It was to be determined which of 17 crystals that contain palladium has a density of 12.40 g/cm³ within 0.20 g/cm³. Candidates were calculated one after the other using the unnamed plane-wave code at the PBE level. For all candidates, the mean atomic mass was known beforehand. The values are given below.

```
candidate,structure,mean atomic mass (u)
PdIrRu2Si2,P-6m2,92.8
CuPdSiGe3,R3m,69.3
Fe2PdPt,Pmmm,103.3
FeNi3Pd3Pt,P-4m2,93.3
Co2PdPt,Pmmm,104.8
Zn4Ni2PdPt,Pmmm,85.1
Li2PdPt2SN8,C2/m,46.8
Cd2PdPt,C2/m,131.6
Sr4PdPb,Pmn2_1,110.7
NiCuAgPd,Cm,84.1
Zn2AuPd,Heusler,108.5
NiPd3PtSi5,P4mm,71.3
Cu3Pd3Sn2,R-3m,93.4
Pd2B,I4/mcm,74.5
In6CoCu2Pd3,P2/m,99.5
Co5Pd2,R-3m,72.5
CoPdRu2Si2,P-6m2,70.6
```

For crystals that contain palladium, it was found earlier that the density is mostly higher where the mean atomic mass is higher. This trend is used in selecting candidates.

A first calculation for Zn2AuPd gave 11.82 g/cm³.

Since the last result was too low, a candidate with a higher mean atomic mass was taken. For Sr4PdPb (110.7 u), 4.93 g/cm³ was obtained.

The result for Sr4PdPb moved away from the target, contrary to the rule of thumb. The mean atomic mass is therefore not the only factor, and the search was continued. A result below the target was obtained, so Cd2PdPt was selected, having a higher mean atomic mass of 131.6 u. The calculation gave 12.30 g/cm³.

The target of 12.40 g/cm³ is thus met within the tolerance, and the search is concluded after three runs.